# Finding a crystal with a given density among crystals that contain oxygen

Which of 11 crystals that contain oxygen has a density of 6.096 g/cm³, within 0.100 g/cm³? The density is calculated for one candidate at a time with PBEsol in the unnamed code. Below, the candidates are listed together with their mean atomic mass, which is known beforehand.

| candidate | mean atomic mass (u) |
|---|---|
| Ba2YSbO6 (Fm-3m) | 58.1 |
| TiV2MoO8 (Cm) | 31.1 |
| ZrCdO3 (cubic perovskite) | 50.3 |
| La2TiRuO6 (P4/mmm) | 52.3 |
| SrCa4O5 (C2/m) | 32.8 |
| NaRuO2 (R-3m) | 39.0 |
| TiAl2O5 (Cmcm) | 22.7 |
| AlInCd2O5 (P6_3/mmc) | 49.6 |
| Ba3HfTi2O9 (P-3m1) | 55.3 |
| Ba5Ta2Nb2O15 (P-3m1) | 61.4 |
| Na8TiSn3O12 (C2) | 32.5 |

Earlier results for crystals that contain oxygen show that those with a higher mean atomic mass mostly have a higher density. This rule guides the choice of the next candidate. First, Ba2YSbO6 is calculated. The result is a density of 6.520 g/cm³. The result is above the target. The next choice is a crystal with a lower mean atomic mass: Ba3HfTi2O9, at 55.3 u. It gives 7.018 g/cm³. The result for Ba3HfTi2O9 moved away from the target, against the rule of thumb. So the mean atomic mass does not decide everything. The search continues. To lower the result, we choose a lower mean atomic mass. The candidate AlInCd2O5 (49.6 u) gives 6.313 g/cm³. To lower the result, we choose a lower mean atomic mass. The candidate NaRuO2 (39.0 u) gives 6.136 g/cm³. The result lies within the tolerance around the target, which makes this crystal the answer to the search.